Screening crystals that contain gallium for a target band gap

The search covers 8 crystals that contain gallium. For each candidate, GPAW 26.7.0 calculates the band gap with HSE06@PBE. The target is 1.390 eV, with a tolerance of 0.100 eV. Before these calculations, the structures had been relaxed with rVV10.

The table below gives the known mean atomic mass of each candidate.

<table>
<tr><th>candidate</th><th>structure</th><th>mean atomic mass (u)</th></tr>
<tr><td>AlGa2B2N5</td><td>Imm2</td><td>26</td></tr>
<tr><td>AlGaB2N4</td><td>Pmm2</td><td>22</td></tr>
<tr><td>GaAsP2Se6</td><td>R3</td><td>68</td></tr>
<tr><td>AlGa2N3</td><td>Fmm2</td><td>35</td></tr>
<tr><td>GaN</td><td>P6_3/mmc</td><td>42</td></tr>
<tr><td>AlGaB2As4</td><td>Pmm2</td><td>52</td></tr>
<tr><td>GaP</td><td>P6_3/mmc</td><td>50</td></tr>
<tr><td>Ga2B2AsN3</td><td>Pmm2</td><td>35</td></tr>
</table>

For crystals that contain gallium, earlier results show a trend. Where the mean atomic mass is higher, the band gap is mostly smaller. The choice of candidates follows this trend.

1. GaAsP2Se6 is calculated first. It gives 1.057 eV.
2. The value falls short of the target. A crystal with a lower mean atomic mass is chosen next: AlGaB2As4, at 52 u. It gives 1.452 eV.

Its result matches the target of 1.390 eV within the tolerance. This crystal is the one sought.